Here the target is a longitudinal speed of sound of 8.54 km/s, within 0.20 km/s. There are 10 crystals that contain arsenic to choose from. We work through them one at a time with GFN1-xTB in tblite 0.8.0. Earlier calculations give the volume per atom of each candidate. They are listed below.

| candidate | structure | volume per atom (Å³) |
|---|---|---|
| Ga4SbAsP2 | I-42m | 24.277 |
| Al2Ga2SbAs3 | Pm | 23.833 |
| B7As2P3N2 | Imm2 | 10.546 |
| In6As5P | Cm | 27.822 |
| Al3Ga2As3P2 | R3m | 22.163 |
| In4As3P | P3m1 | 27.661 |
| GaInAsP | P-4m2 | 24.530 |
| GaIn4As2P3 | R3m | 25.950 |
| AlGa2As3 | C222_1 | 23.205 |
| Al5AsP4 | I-4m2 | 21.475 |

Earlier work on crystals that contain arsenic helps here. In those crystals, the longitudinal speed of sound mostly falls as the volume per atom rises. So we pick candidates accordingly.

Our first choice is Ga4SbAsP2. The calculation gives 4.78 km/s.

This is below the target. Next comes B7As2P3N2, whose volume per atom is smaller: 10.546 Å³. It gives 9.75 km/s.

The result is above the target. We move to Al5AsP4, with a larger volume per atom of 21.475 Å³. Its result is 6.74 km/s.

No match, then. The volume per atom of the wanted crystal ought to lie between 10.546 Å³ and 21.475 Å³. That follows from the results and from the rule that guided the search. Yet none of the remaining candidates has a volume per atom in that range. The best result was for B7As2P3N2: 9.75 km/s.